We want to find which of 14 crystals of space group R3m has an effective electron mass of 0.287 mₑ, within 0.010 mₑ. We calculate the effective electron mass for one candidate at a time with TASK in VASP. For the geometry, we rely on a prior relaxation with r2SCAN. The following table shows the band gap of the candidates, which earlier calculations provide.

| candidate | band gap (eV) |
|---|---|
| Al7As3P4 | 2.117 |
| B4AsP3 | 1.343 |
| MnInAsSe | 1.098 |
| Sc2AlIn2N5 | 1.839 |
| Ga7As3P4 | 1.852 |
| CuSiBiS | 0.734 |
| CuSiAsS | 0.737 |
| Sc2In2BN5 | 1.722 |
| ZnAlSbS | 0.988 |
| Sc2GaIn2N5 | 1.883 |
| CaAlSbS | 2.616 |
| Al5As2PN2 | 0.386 |
| IrHS2 | 2.025 |
| AlGa3Sb3P | 0.807 |

To choose the next candidate, I rely on earlier results for crystals of space group R3m: those with a larger band gap mostly have a larger effective electron mass. For the first candidate, Sc2In2BN5, we obtain 0.383 mₑ. This is above the target, so we pick a crystal with a smaller band gap next: B4AsP3, with a band gap of 1.343 eV. It gives 0.291 mₑ. The result falls within the tolerance, so this is the crystal the search is after.